**Screening crystals that contain indium for a given Debye temperature**

Among 9 crystals that contain indium, one with a Debye temperature of 214.8 K within 20.0 K is sought. Each candidate is calculated separately using PET-OMAD-S in UPET 0.3.1. The mean atomic mass of each candidate is already known and is listed below.

```
candidate,mean atomic mass (u)
Sc3Ga2InN6 (C2/c),39.43
Hf4InAg (C2/m),156.11
GaInSeS (Pm),73.89
Ga3InB2P6 (P-4m2),44.29
Al2Ga3InN6 (P-4m2),38.50
YSc4InN6 (C2/m),38.97
GaIn5P6 (P31m),69.14
Al2InN3 (I-4m2),35.13
Al2GaIn3Sb6 (P3m1),99.89
```

The choice was guided by earlier results for crystals that contain indium, in which a higher mean atomic mass mostly comes with a lower Debye temperature.

Starting with YSc4InN6, the calculated Debye temperature is 689.4 K. Since the value is too high, the next candidate should have a higher mean atomic mass. Hf4InAg (156.11 u) is chosen and gives 187.4 K. Since the value is too low, the next candidate should have a lower mean atomic mass. Al2GaIn3Sb6 (99.89 u) is chosen and gives 218.3 K. The result matches the target of 214.8 K, so this is the crystal sought. The search took three runs.